### Finding the share of Ti replaced by Zr that gives TiB2 (P6/mmm) a chosen heat capacity at 300 K

Using Quantum ESPRESSO with PBEsol, we search for the share of Ti replaced by Zr at which the heat capacity at 300 K of TiB2 (P6/mmm) equals 15.77 J/(K·mol of atoms) within 0.08 J/(K·mol of atoms). The runs are restricted to 0, 33.3, 66.7 and 100 %, and no other settings can be used.

We start at 33.3 %, which gives 15.14 J/(K·mol of atoms). Since the value is too low and one run cannot indicate the direction, we try 100 % next. This gives 16.06 J/(K·mol of atoms).

A straight line through the last two runs reaches the target at about 79 %. The nearest available setting is 66.7 %, which gives 15.72 J/(K·mol of atoms). This is within the tolerance, so the search stops here.